Among 12 crystals that contain cadmium, one with a minimum direct gap of 1.765 eV, within 0.060 eV, is wanted. The calculations are done with HSE06 in VASP, candidate by candidate. For the structure relaxation, PBE was used, which is not the method behind the values shown here.

Before the search begins, the mean atomic mass is known for every candidate. The table lists these values.

| candidate | structure | mean atomic mass (u) |
|---|---|---|
| MgCdTeS | P3m1 | 74.09 |
| CdHg2Se3 | P3m1 | 125.08 |
| ZnCdHgTe3 | P3m1 | 126.86 |
| ZnCdHgSe3 | P3m1 | 102.55 |
| CdSe | P6_3/mmc | 95.69 |
| Zn3CdSe2S2 | Cmm2 | 66.33 |
| MgCdSe2 | P3m1 | 73.66 |
| Cd5Te4S | R3m | 110.45 |
| CdHgS2 | P3m1 | 94.28 |
| Al2CdSe4 | spinel | 68.89 |
| Cd2SnO4 | Pbam | 58.22 |
| Li4ZnCd3As4 | P-43m | 60.84 |

In earlier results for crystals that contain cadmium, the mean atomic mass and the minimum direct gap mostly move in opposite directions, so a higher mean atomic mass points to a smaller minimum direct gap. This guides the choice.

1. We begin with MgCdSe2. Its minimum direct gap comes out as 2.266 eV.
2. Since the result is above the target, we look for a higher mean atomic mass. CdHgS2, at 94.28 u, gives 1.114 eV.
3. That is too low. Moving to a lower mean atomic mass, we take MgCdTeS, whose mean atomic mass is 74.09 u. Its result is 1.547 eV.

The search ends without finding the crystal. As the rule guiding the search and the results so far suggest, its mean atomic mass should be between 73.66 u and 74.09 u. No candidate that has not yet been tried lies in this interval. Of the crystals computed, MgCdTeS gave the closest value, 1.547 eV.